Finding the share of Si replaced by Sn that gives ZnSiO3 (R-3) a chosen gap between filled and empty levels

The question is which share of Si replaced by Sn gives ZnSiO3 (R-3) a gap between filled and empty levels of 5.6 eV, with a tolerance of 0.1 eV. Runs with HSE06 in the unnamed plane-wave code settle it. The calculations cover only the settings 0, 7.14, 12.5 and 25 %.

A first calculation at 12.5 % returns 5.3 eV.

This value is too low, and one run does not tell us which way to go, so we add a second run at 0 %. It gives 5.9 eV.

The last two runs, joined by a straight line, point to roughly 6.3 %. We choose 7.14 %, the nearest available setting, and find 5.6 eV.

The result is close enough to the target of 5.6 eV, so no further run is needed.